Question: which of 9 crystals that contain ruthenium has a maximum atomic spin moment of 1.256 μB, within 0.020 μB? We calculate the maximum atomic spin moment one candidate at a time, using BLYP in SIESTA. All calculations start from structures relaxed with PBEsol.

Earlier calculations give the density of states near the Fermi level of each candidate. The table below lists them.

| candidate | DOS within 0.2 eV of the Fermi level (states/eV per atom) |
|---|---|
| CoNiRu2 (P3m1) | 1.20 |
| SrRu2PbO6 (Fm-3m) | 0.47 |
| NbCo3Cu3Ru (P-4m2) | 0.95 |
| La2AlRuO6 (I4/m) | 0.44 |
| Zr2VRu3Si3 (Amm2) | 0.61 |
| LaScRuBiO6 (R3) | 0.43 |
| CaZrRu2O6 (R32) | 0.53 |
| SrCaRu2O6 (Fm-3m) | 0.46 |
| BaSrRu2O6 (Fm-3m) | 0.50 |

In earlier results for crystals that contain ruthenium, candidates whose density of states near the Fermi level is higher mostly have a maximum atomic spin moment that is larger. We rely on this when choosing. The search begins with SrRu2PbO6, which gives 1.117 μB. Too low. We move to a higher density of states near the Fermi level and try Zr2VRu3Si3 (0.61 states/eV per atom). The result is 0.921 μB. Against expectation, Zr2VRu3Si3 lands further from the target. Other factors besides the density of states near the Fermi level play a role. Since the value is too low, we look for a higher density of states near the Fermi level. NbCo3Cu3Ru has 0.95 states/eV per atom. It gives 1.264 μB. This is the crystal the search was after. It took three runs to find it.